Screening crystals of four elements to match a target effective hole mass

In this example we had 13 crystals of four elements and wanted to find one with an effective hole mass of 0.24 mₑ, within 0.06 mₑ. We calculated the effective hole mass with PBE in CP2K, one candidate at a time. Before these calculations, the crystal structures had been relaxed with r2SCAN.

We began by looking up the band gap of each candidate, which earlier calculations had already provided. These values are collected here.

```
candidate    structure  band gap (eV)
HfSi2GeO8         Pmmm            1.8
MgSc2PbO6         Imm2            0.7
Y2TaNbO8            P2            3.6
ZrHf2Pb3O9      P4/mmm            2.3
ZrHfAl4O10        Amm2            4.9
Si2GeSnS8           P3            0.8
Sn4Te2SeS           Pm            0.6
Mg3Pb3Se4S2       P4mm            0.9
Ca2TiPbO6         Amm2            1.2
AlGaIn4N6           Cm            0.5
ZrTiGe2O6         Amm2            2.4
HfSiSn2O8         Pmmm            1.6
ZrHf2SnO8        I-42m            3.9
```

We used a trend seen in earlier results for crystals of four elements: those with a larger band gap mostly had a larger effective hole mass. This guided which candidate we picked. We started with HfSiSn2O8. Its effective hole mass was 2.18 mₑ. Since the value was too high, the next candidate needed a smaller band gap. We took AlGaIn4N6 (0.5 eV), which gave 0.20 mₑ. The value lay within the tolerance, so this crystal was the one, and the search was complete after two runs.